The target is a lattice parameter a of 3.455 Å for TaAlSe4 (P-6m2), with a tolerance of 0.001 Å. The pressure is varied between runs, each calculated with PBE+D3(BJ) in GPAW 26.7.0. At settings other than 0, 0.5, 1 and 1.5 GPa, no runs could be done.

The first run, at 0 GPa, gives 3.465 Å.

The current result is too high, and pressure usually shortens the lattice parameters. This fixes the side on which the next setting is chosen. At 1 GPa the calculation gives 3.455 Å.

With this value the tolerance is met, and the search is complete.